# Identifying a crystal with the required band gap from among crystals of two elements

The task is to find which of 10 crystals of two elements has a band gap of 5.0 eV, to within 0.2 eV. The band gap is calculated for one candidate at a time with rSCAN in Quantum ESPRESSO 7.5. Before these calculations, all structures had been relaxed using r2SCAN+D3(BJ).

Each candidate's mean atomic mass is known in advance, as shown here.

| candidate | structure | mean atomic mass (u) |
|---|---|---|
| BeCl2 | CdI2 type | 26.6 |
| CuI | wurtzite | 95.2 |
| TiBr4 | C2/c | 73.5 |
| H2S | P4_2nm | 11.4 |
| BeCl2 | fluorite | 26.6 |
| H2O | P4_2nm | 6.0 |
| BeBr2 | Ibam | 56.3 |
| CuI | zinc blende | 95.2 |
| TiS3 | P2_1/m | 36.0 |
| BeCl2 | Ibam | 26.6 |

Earlier results for crystals of two elements show that those with a higher mean atomic mass mostly have a smaller band gap. This guides the choice of candidates.

TiBr4 was calculated first and gives 1.9 eV. Next comes TiS3, chosen for its lower mean atomic mass of 36.0 u because the last result was too low, and it yields 0.5 eV. The result for TiS3 moved away from the target, contrary to the rule of thumb, so the mean atomic mass is not the only factor at work. Next comes H2O, chosen for its lower mean atomic mass of 6.0 u because the last result was too low, and it yields 6.3 eV. The last two results, joined by a straight line, point to a mean atomic mass of about 12.7 u. H2S, with 11.4 u, is the closest remaining candidate and gives 5.0 eV. This is the crystal sought, and the search ends after four runs.